**Locating a prescribed minimum direct gap among crystals of space group Pa-3**

A search was undertaken among 11 crystals of space group Pa-3 for a minimum direct gap of 2.116 eV, within 0.090 eV. Candidates are treated individually, with HSE06 in VASP. Prior to these calculations, the crystal structures had been relaxed with PBE. The known values of mean atomic mass for the candidates are collected in the table below.

```
candidate  mean atomic mass (u)
CdSe2                     90.12
OsS2                      84.78
TiO2                      26.62
RuTe2                    118.76
AlAs                      50.95
SnO2                      50.24
PtAs2                    114.97
GeO2                      34.88
HfO2                      70.16
MgTe2                     93.17
ZnSe2                     74.44
```

Among crystals of space group Pa-3, earlier results indicate that a higher mean atomic mass mostly goes with a smaller minimum direct gap. The selection of candidates is guided accordingly.

1. The first candidate is AlAs, whose minimum direct gap comes out as 0.918 eV.
2. As the value is too low, the search moved to a lower mean atomic mass, taking TiO2 (26.62 u). The outcome was 3.102 eV.
3. From a linear estimate through the last two points, a mean atomic mass of about 37.60 u is expected to meet the target. GeO2, with 34.88 u, lies closest, and it gave 2.368 eV.
4. As the value is too high, the search moved to a higher mean atomic mass, taking SnO2 (50.24 u). The outcome was 2.065 eV.

This crystal is therefore the one sought, and the search is concluded after four runs.